# Selection among crystals of space group P-3m1 that contain silicon by volume per atom

We search 13 crystals of space group P-3m1 that contain silicon for a volume per atom of 18.58 Å³, allowing a tolerance of 0.50 Å³. Each candidate is treated individually with VASP 6.6.1 at the PBE level. The candidates and their known mean atomic mass are listed as follows.

```
candidate,mean atomic mass (u)
Si2As3,56.19
SiGe3Sn2,80.57
Zr2HfSi2,83.42
Ti2Si3,36.00
Si2Bi2S,101.24
Si7P,28.45
ZrSi2O6,27.04
WSiGe4,83.74
SiSn5,103.61
Si2Sb2Te,85.46
Zr2Si3,53.34
Li3Si2,15.40
Zn2Si3N,38.17
```

Earlier results for crystals of space group P-3m1 that contain silicon show that those with a higher mean atomic mass mostly also have a larger volume per atom. This tendency guides the choice of candidates.

The search starts with Si2Sb2Te, which gives 25.22 Å³. This result is too high, so a crystal with a lower mean atomic mass is chosen next: Si2As3, with a mean atomic mass of 56.19 u. It gives 24.95 Å³. With the result too high, ZrSi2O6 is selected for its lower mean atomic mass (27.04 u). Its calculated value is 9.18 Å³. A linear estimate from the two most recent results suggests a mean atomic mass of approximately 44.42 u. The nearest remaining candidate is Zn2Si3N, with 38.17 u, which yields 13.19 Å³. Drawing a straight line through the last two points, the target corresponds to a mean atomic mass near 53.13 u. Of those left, Zr2Si3 is closest at 53.34 u, and its result is 18.82 Å³. This crystal is therefore the one sought, and the search ends after five runs.